Calculations with PBEsol in VASP 6.6.1 are used to determine the biaxial strain in the (0001) plane at which MgCd2S3 (P3m1) reaches a minimum direct gap of 1.487 eV, allowing a deviation of 0.004 eV. Calculations are available only at 0, +1.2, +2.4 and +3.6 %, so the answer can be given only in terms of these settings.

The first run, at 0 %, gives 1.499 eV. With the first run at one end of the range producing a value that was too high, only settings lying on one side were left to examine. Of these, +1.2 % came next, and the result was 1.488 eV. No further calculation is required, as this result already lies within the tolerance.